For NbN (WC type), the question is at which strain along [0001] under uniaxial stress the mean nearest-neighbour distance reaches 2.2550 Å, within 0.0007 Å. Calculations with PBE in VASP answer it one run at a time. The calculations can only be carried out at a fixed set of settings, namely -1, -0.5, 0, +0.5 and +1 %.

Starting at 0 %, the calculation returns 2.2483 Å.

The value so far is too low. Since stretching a crystal usually moves its atoms apart, the next setting to try is +0.5 %, on the side this points to. It gives 2.2519 Å.

A straight line through the last two runs reaches the target at about +0.93 %. The nearest available setting is +1 %, which gives 2.2554 Å.

That result lies within the tolerance, and the search ends here, after three runs.

The table below lists every run described above, in the order in which it was carried out.

```
strain (%)  mean nearest-neighbour distance (Å)
0                                        2.2483
0.5                                      2.2519
1                                        2.2554
```